# Crystals that contain aluminium screened for a given minimum direct gap

We searched 8 crystals that contain aluminium for one with a minimum direct gap of 0.200 eV, within 0.030 eV, calculating the minimum direct gap of each candidate in turn with PBE in CP2K. We started from the mean nearest-neighbour distance of the candidates, which earlier calculations had already provided, as given below.

```
candidate   structure  mean nearest-neighbour distance (Å)
Al5GaSbP5          Cm                                 2.41
Al3GaIn2N6         Cm                                 1.96
Al2InP3          P3m1                                 2.41
AlIn3P4          Amm2                                 2.49
AlGa2InS6          R3                                 2.43
AlN         NiAs type                                 2.05
TaMnAlCo        F-43m                                 2.57
Al4AsP3         P-43m                                 2.40
```

Earlier results for crystals that contain aluminium showed that those with a larger mean nearest-neighbour distance mostly had a smaller minimum direct gap, and this guided the choice of candidates.

The first candidate was AlN, whose minimum direct gap came out at 4.825 eV. Because the last result was too high, TaMnAlCo, with a larger mean nearest-neighbour distance of 2.57 Å, was calculated next and gave 0.179 eV. This was the crystal we had been looking for, and the search ended there.